**Target substitution energy in aluminium-doped crystals**

The target is a substitution energy of 0.587 eV, within 0.100 eV. The candidates are 14 aluminium-doped crystals. They are calculated one after the other with PBEsol in GPAW 26.7.0.

For each candidate, the change in volume per atom is known from earlier calculations. The table shows these values.

```
candidate   crystal structure                                                                 defect  change in volume (%)
Zn6TeSeS4                  R3                                             Al-doped, cell of 24 atoms                  1.50
SiGe3                    P3m1                                             Al-doped, cell of 32 atoms                  0.53
Si2Ge3Sn                   Cm                                             Al-doped, cell of 24 atoms                 -1.85
SiGe                       Cm                                             Al-doped, cell of 32 atoms                  0.75
ZnS                    P6_3mc                                             Al-doped, cell of 36 atoms                  1.15
GaN                    Cmc2_1  Al-doped, +1.2% biaxial strain in the (11-20) plane, cell of 32 atoms                 -0.42
Si3Ge12Sn                  Pm                                             Al-doped, cell of 32 atoms                  0.12
Ge3N4                  P6_3/m                                             Al-doped, cell of 28 atoms                  0.29
InCuSe2                 I-42d                                             Al-doped, cell of 32 atoms                 -1.44
SiSnC2                    R3m                                             Al-doped, cell of 28 atoms                 -1.97
SiGe2                    C2/m    Al-doped, +0.5% biaxial strain in the (001) plane, cell of 36 atoms                  0.05
SnC               zinc blende                                             Al-doped, cell of 32 atoms                 -1.54
Zn3Cd3SeS5                 Cm                                             Al-doped, cell of 24 atoms                  1.83
Ge2SiN4                    P1                                             Al-doped, cell of 28 atoms                  0.26
```

For aluminium-doped crystals, change in volume per atom and substitution energy mostly rise together in earlier results. A larger change in volume per atom thus points to a higher substitution energy. This rule is limited to aluminium-doped crystals. The first candidate is Al-doped Zn6TeSeS4. Its substitution energy comes out at 1.036 eV. Since the result is too high, the next choice is Al-doped SiGe, with a smaller change in volume per atom of 0.75 %. The calculation gives 0.570 eV. This is within the tolerance. The search is complete.